This entry records a search for the share of Si replaced by Ge at which Si (diamond) attains a volume per atom of 23.5 Å³ to within 0.2 Å³, using PBE in GPAW. Calculations for this entry are available only at 0, 25, 62.5, 87.5 and 100 %.

At 0 %, the starting point, the calculation yields 20.5 Å³. The opening run sat at the end of the available range and fell short of the target. Only one direction is left to try, so 25 % follows, with a result of 21.3 Å³. Still short of the target after a step in the right direction, the next run goes on to 62.5 % and gives 22.5 Å³. The direction is right but the distance too short. At 87.5 %, further along, the value comes out at 23.5 Å³. The value is close enough to the target of 23.5 Å³, which ends the search after four runs.